# Search among crystals of space group R3m for a crystal with a given density

Using MACE with MACE-MPA-0, I determine which of 12 crystals of space group R3m has a density of 10.682 g/cm³, to within 0.200 g/cm³, by calculating one candidate after another.

Known beforehand is the mean atomic mass of each candidate, as listed here:

| candidate | mean atomic mass (u) |
|---|---|
| Pt3SnPbTeS | 153.0 |
| GaBiSbAs | 118.8 |
| Zn3GaAu3Sb | 122.3 |
| Cu4PbP10 | 51.4 |
| Zn5TeSe2S2 | 67.7 |
| TaNb3C3 | 70.8 |
| Sc3ZnGaCdO8 | 36.5 |
| MgHgS2 | 72.3 |
| In2SbAs | 106.6 |
| MgAlGa3CdS8 | 45.0 |
| MgHgSe2 | 95.7 |
| Ga7As3P4 | 59.8 |

I guide the choice by a trend seen in earlier results for crystals of space group R3m: those with a higher mean atomic mass mostly have a higher density.

The first candidate is Zn5TeSe2S2, which gives 4.792 g/cm³. With the result below the target, I go to a higher mean atomic mass and calculate Zn3GaAu3Sb (122.3 u). It gives 10.702 g/cm³. This is the crystal sought. The search is complete.